**Search over biaxial strain in the (0001) plane for the band gap of SiSnC2 (P3m1)**

The aim was a band gap of 1.44 eV for SiSnC2 (P3m1), with a tolerance of 0.01 eV, reached by varying the biaxial strain in the (0001) plane. All runs were done in CP2K 2026.2 at the PBE+D3 level. The calculations used structures previously relaxed with PBE. Runs were available for -1.6, -0.8, 0, +0.8 and +1.6 %, and only for these.

The first run, at 0 %, gave 1.40 eV. The first value fell short of the target, and a second run at −1.6 % was needed to find the direction. It gave 1.22 eV.

The direction of the last step was wrong. A run at +0.8 %, on the other side, gave 1.43 eV. With this the target of 1.44 eV was met within the tolerance, and the search stopped.